Task: find the thickness of a film with (11-20) faces at which the mean nearest-neighbour distance of ZnTe (P6_422) reaches 2.5795 Å, within 0.0020 Å. Calculations use HSE06 in the unnamed code. We can run at 5, 7.1, 9.2 and 11.4 Å and at no other setting.

Start at 11.4 Å. Result: 2.6279 Å. Too high on the first run, which used an end setting. The remaining settings all lie on one side. Next: 7.1 Å. Result: 2.6109 Å. Right direction, too small a step. We go on to 5 Å. Result: 2.5801 Å. The target was 2.5795 Å. This result is within the tolerance, so the search stops.